The aim here is to find the share of La replaced by Y at which La3NbO7 (Cmcm) has a mean nearest-neighbour distance of 2.1057 Å to within 0.0010 Å. We address this with PBE in VASP. Runs are available at 0, 33.3, 66.7, 83.3 and 100 % and at no other settings.

A first run at 0 % returns 2.1684 Å. Because the first run was already at a limit of the range and came out too high, the remaining choices all fall on one side. 66.7 % was next in line and produced 2.1080 Å. Since the previous step had not gone far enough, we moved further in the same direction, to 83.3 %, which gives 2.1024 Å. The search ends without a match. Settings 66.7 % and 83.3 % are neighbours, and their results bracket the target of 2.1057 Å without either falling within the tolerance. The closest is 66.7 %, with 2.1080 Å. Interpolating linearly between them puts the target at roughly 74 %.